A density of 7.282 g/cm³, to within 0.100 g/cm³, is sought among 14 crystals that contain selenium. One candidate at a time is calculated with MACE-MPA-0 in MACE. The following table gives the mean atomic mass, already known, for every candidate.

\begin{tabular}{lrr}
\hline
candidate & structure & mean atomic mass (u) \\
\hline
MnIn2AgSeS3 & Cm & 70.95 \\
CuSe & NiAs type & 71.26 \\
In2Ag2Te3Se & Fmm2 & 113.39 \\
Zr3HfSe8 & P-4m2 & 90.33 \\
Zn3Cd2Se2S3 & R3m & 67.51 \\
BaLi2GeSe4 & I-42m & 67.47 \\
ZnNiSe2 & R-3m & 70.50 \\
IrRuSe4 & P2\_1/c & 101.53 \\
Al3GaSe6 & R3 & 62.45 \\
Bi2Se3 & Pnma & 130.97 \\
Zn4Cd2Se3S3 & Cm & 68.29 \\
Pb6Se5S & C2/m & 139.18 \\
NaAgSe & P4/nmm & 69.94 \\
Si2GeSnSe8 & P3 & 73.27 \\
\hline
\end{tabular}

In earlier results for crystals that contain selenium, the mean atomic mass and the density mostly rise together: a higher mean atomic mass is accompanied by a higher density. The choice of candidates follows this trend.

The first candidate is Pb6Se5S, and its density comes out as 7.773 g/cm³.

The value exceeds the target. Next, Bi2Se3 is chosen for its lower mean atomic mass (130.97 u), and 7.234 g/cm³ is obtained.

The crystal looked for is thus identified, its result matching the target of 7.282 g/cm³.